This brief searches 11 oxygen vacancies for a defect formation energy of 3.9 eV within 0.1 eV. Candidates are calculated one by one with PBE+D3(BJ) in the unnamed code. Below is the outward shift of the neighbours of each candidate, taken from earlier calculations.

```
candidate  crystal structure                                                                defect  mean outward shift of neighbours (Å)
NiO2                   P-3m1                                           O vacancy, cell of 26 atoms                                -0.010
NbI2O                     C2                                           O vacancy, cell of 31 atoms                                 0.198
CuSn3O4                 Pmm2                   O vacancy (next to 2 Cu and 2 Sn), cell of 31 atoms                                -0.045
Bi2SeO5                 Aem2                             O vacancy (site 4 of 6), cell of 31 atoms                                -0.168
MgSnO2                    Pm                             O vacancy (site 4 of 6), cell of 23 atoms                                 0.029
SnPbO3                  Cmcm                             O vacancy (site 2 of 2), cell of 29 atoms                                 0.005
Te6Br2O11               Cmcm                             O vacancy (site 1 of 4), cell of 37 atoms                                -0.145
MgSn5O6                   Cm                             O vacancy (site 2 of 3), cell of 35 atoms                                -0.027
NbWO4                  P-6m2                            O vacancy (next to 3 Nb), cell of 23 atoms                                 0.002
ZnSn3O4                 Pmm2                            O vacancy (next to 4 Sn), cell of 31 atoms                                -0.065
SnO                   P4/nmm  O vacancy, +0.5% biaxial strain in the (001) plane, cell of 31 atoms                                -0.041
```

Earlier results suggest that, within oxygen vacancies, the defect formation energy is mostly higher where the outward shift of the neighbours is larger. This informs the next choice. The first candidate is the O vacancy in Bi2SeO5, with a defect formation energy of 2.6 eV. The result falls short, so a larger outward shift of the neighbours is tried: the O vacancy in ZnSn3O4, at -0.065 Å, gives 4.0 eV. This crystal is the one sought, and the search ends.